For Cu7Ag (P-6m2), the pressure is sought at which the density comes to 9.32 g/cm³ (within 0.03 g/cm³). Calculations with PBEsol in VASP were used for this. Runs can only be performed at the following settings: 0, 3, 6, 9 and 12 GPa.

A first calculation was made at 0 GPa, giving 8.65 g/cm³. The value so far is too low. Since pressure raises the density, the next run uses 6 GPa, which gives 9.01 g/cm³.

From a straight line through the two most recent results, the target should be met near 11.2 GPa. The run was made at 12 GPa, the nearest possible setting, giving 9.33 g/cm³. With this, the tolerance is satisfied and the search was stopped.